### Finding the biaxial strain in the (010) plane that gives Ge5C7 (Cm) the wanted density

Using PBEsol in the unnamed code, we look for the biaxial strain in the (010) plane at which Ge5C7 (Cm) has a density of 5.194 g/cm³, give or take 0.010 g/cm³. We can only run the calculation at -2.25, -1.5, -0.75 and 0 %.

The starting point is 0 %, with a result of 5.057 g/cm³. So far the result is too low. We know that stretching a crystal usually lowers its density, and that points the search toward -1.5 %. The run with -1.5 % gave 5.169 g/cm³.

The direction was right, the distance too short. A run further along at -2.25 % gives 5.231 g/cm³. No available setting meets the target. The neighbouring settings -2.25 % and -1.5 % bracket 5.194 g/cm³, yet both miss the tolerance. Of the two, -1.5 % comes closest at 5.169 g/cm³, and linear interpolation puts the target at about -1.80 %.

Below is the full list of runs described so far, in the order in which they were made.

| strain (%) | density (g/cm³) |
|---|---|
| 0 | 5.057 |
| -1.5 | 5.169 |
| -2.25 | 5.231 |